Goal: a maximum zone-centre phonon frequency without LO shift of 293.60 cm⁻¹, within 20.00 cm⁻¹, among 11 crystals that contain vanadium. Method: PBEsol in the unnamed plane-wave code, applied to one candidate after another. The following table lists the mean nearest-neighbour distance of the candidates. All values come from earlier calculations.

| candidate | mean nearest-neighbour distance (Å) |
|---|---|
| YV2AlO8 (I-4) | 1.7960 |
| Ta2VMoC2 (P3m1) | 2.1102 |
| V4Pd5 (I4/mmm) | 2.6385 |
| Nb5V4W (P4/mmm) | 2.7188 |
| VAlAsN (P3m1) | 2.0452 |
| Ta2NbVN4 (Pmm2) | 2.1577 |
| VMoN2 (Imm2) | 2.0989 |
| TaVC2 (R3m) | 1.9735 |
| TaVN2 (Imm2) | 2.1204 |
| Hf2NbVO8 (I-4) | 1.9419 |
| V2GaC (R3m) | 2.1666 |

Earlier results on crystals that contain vanadium help here. Where the mean nearest-neighbour distance is larger, the maximum zone-centre phonon frequency without LO shift is mostly lower. The next candidate is chosen on this basis.

1. The search begins with VMoN2, which gives 642.57 cm⁻¹.
2. The last result is too high. So the next candidate has a larger mean nearest-neighbour distance: V4Pd5, at 2.6385 Å. It gives 280.88 cm⁻¹.

This crystal is the one sought. The search took two runs.